### Determination of the strain along [100] under uniaxial stress that gives SrClF (P4/nmm) a prescribed volume per atom

The aim is to establish the strain along [100] under uniaxial stress for which the volume per atom of SrClF (P4/nmm) lies within 0.020 Å³ of 19.929 Å³. To this end, runs at several settings were made with PBEsol in CP2K 2026.2. The available settings are restricted to -1.5, 0, +1.5 and +3 %, and no intermediate values can be computed.

A first calculation at +1.5 % yields 19.780 Å³. At this stage the result is too low. It is known that stretching a crystal usually gives it more volume, and the search therefore moves to +3 %, where the value is 19.918 Å³. It agrees with the target of 19.929 Å³ within the tolerance, which concludes the search.